Among 11 crystals of space group I4/m that contain oxygen, the task is to identify a crystal whose lattice parameter c equals 7.98 Å within 0.02 Å. Each candidate in turn is calculated with SevenNet-l3i5+D3(BJ) in SevenNet. The known values of the mean atomic mass for the candidates are collected in the following table.

| candidate | mean atomic mass (u) |
|---|---|
| Sr2ZrTiO6 | 41 |
| Sr2ZrSnO6 | 48 |
| Sr2ZrHfO6 | 54 |
| Ca2TaGaO6 | 43 |
| Ca2TiSnO6 | 34 |
| Sr2HfTiO6 | 50 |
| Ba2ZrPbO6 | 67 |
| Ba2ZrHfO6 | 64 |
| Sr2TiPbO6 | 53 |
| Sr2TaGaO6 | 52 |
| Sr2TiSnO6 | 44 |

Among crystals of space group I4/m that contain oxygen, earlier results show that those with a higher mean atomic mass mostly also have a larger lattice parameter c. This trend guided the choice of candidates.

1. The first calculation is made for Sr2ZrTiO6 and gives 8.15 Å.
2. As this is above the target, the next candidate is Ca2TiSnO6, whose mean atomic mass of 34 u is lower. Its calculation yields 7.99 Å.

The result agrees with the target of 7.98 Å within the tolerance, and the search among the crystals ends here.